### A target electron affinity sought within films with (100) faces

This entry records the search for a crystal, among 9 films with (100) faces, with an electron affinity of 3.585 eV, within 0.070 eV. The electron affinity is calculated with r2SCAN in VASP, one candidate at a time.

The table below shows the band gap of each candidate, as obtained in earlier calculations.

| candidate | crystal structure | film | band gap (eV) |
|---|---|---|---|
| GaIn2SbAs2(100) | Imm2 | 4.3 Å | 1.68 |
| ZnCdTe2(100) | Pmn2_1 | 4.5 Å | 2.84 |
| SrBiClO2(100) | Cmcm | 11.4 Å | 2.06 |
| YClO(100) | P4/nmm | 9.7 Å | 4.88 |
| Sr2MgWO6(100) | I4/m | 11.1 Å | 2.17 |
| Ag2HgGeSe4(100) | I-42m | 14.7 Å | 0.68 |
| Cs2PdI6(100) | I4/mmm | 4.6 Å | 1.13 |
| Si2Ge3Sn(100) | Pmn2_1 | 8.1 Å, H-capped | 1.39 |
| Al4GaP5(100) | Imm2 | 3.9 Å | 2.61 |

In earlier results for films with (100) faces, those with a larger band gap have, for the most part, a smaller electron affinity. The selection of candidates takes this into account.

1. The initial calculation, for Cs2PdI6(100), returns 4.853 eV.
2. With the value too high, Al4GaP5(100) is chosen next for its larger band gap of 2.61 eV. The calculation returns 3.631 eV.

This crystal therefore meets the target of 3.585 eV within the tolerance and is the one sought.